We had 9 crystals that contain bismuth and wanted one with a mean nearest-neighbour distance of 2.596 Å, give or take 0.030 Å. Each candidate took its own SevenNet-0+D3(BJ) calculation in SevenNet 0.13.0, one after the other. The table below gave the mean atomic mass of each candidate, known before the search started.

| candidate | mean atomic mass (u) |
|---|---|
| AuBiAsBr (R3m) | 140.2 |
| LaPtBi (half-Heusler) | 181.0 |
| KSn2BiO6 (Amm2) | 58.1 |
| Bi3SbO7 (P-1) | 78.2 |
| TaBi3O7 (P-1) | 83.6 |
| Bi2Sb2Te5Se (C2/m) | 137.8 |
| LaBiO3 (Pmm2) | 79.2 |
| GdPtBi (half-Heusler) | 187.1 |
| Y2Cu3BiO6 (C2/m) | 56.1 |

We relied on a trend from earlier results for crystals that contain bismuth: a higher mean atomic mass mostly came with a larger mean nearest-neighbour distance.

We picked TaBi3O7 to start with, and it came out at 2.106 Å. The value was too low. Next came AuBiAsBr, a crystal with a higher mean atomic mass (140.2 u), and it gave 2.608 Å. This was the crystal we wanted, so we stopped there.